## Screening of crystals that contain palladium for a given bulk modulus

This search aims to identify, among 8 crystals that contain palladium, one whose bulk modulus equals 119 GPa within 4 GPa. The bulk modulus of each candidate is computed individually with PET-MAD-S 1.6+D3(BJ) in UPET 0.3.1.

Values of the formation energy from earlier calculations are available for all candidates and are collected below.

| candidate | formation energy (eV/atom) |
|---|---|
| Ti2PdPtSiGe (P-4m2) | -0.82 |
| LiTiAlPd (F-43m) | -0.58 |
| Ti2PdPtSiGe (Pmm2) | -0.82 |
| LiZrAlPd (F-43m) | -0.64 |
| PdPt3S8 (R-3m) | -0.49 |
| LiHfAlPd (F-43m) | -0.60 |
| Rb4PdPtC4 (C2/m) | -0.11 |
| PdPtTe4 (P2_1/c) | -0.28 |

Earlier results show a trend for crystals that contain palladium: those with a higher formation energy mostly have a lower bulk modulus. Candidates are chosen with this in mind. Beginning with Ti2PdPtSiGe (P-4m2), the calculation yields a bulk modulus of 159 GPa. Because the result lies above the target, the choice falls on a crystal with a higher formation energy, namely LiHfAlPd (-0.60 eV/atom). The calculated value is 125 GPa. The straight line defined by the two most recent results reaches the target at a formation energy near -0.56 eV/atom. Accordingly, LiTiAlPd is calculated next, its formation energy of -0.58 eV/atom being the closest among those left. The result is 119 GPa. The crystal thus meets the target of 119 GPa, and the search concludes.